We look for the strain along [010] under uniaxial stress that brings the volume per atom of Zn2Al3GaO8 (Cm) to 10.427 Å³ (tolerance 0.004 Å³), calculating with MACE-MPA-0 in MACE 0.3.16. Only a fixed set of settings can be run here: 0, +1, +2 and +3 %.

The search begins at 0 %, with a result of 10.373 Å³. The value so far is too low. Since stretching a crystal usually gives it more volume, the next setting to try is +2 %. It gives 10.428 Å³. That is within the tolerance, so the search stops here.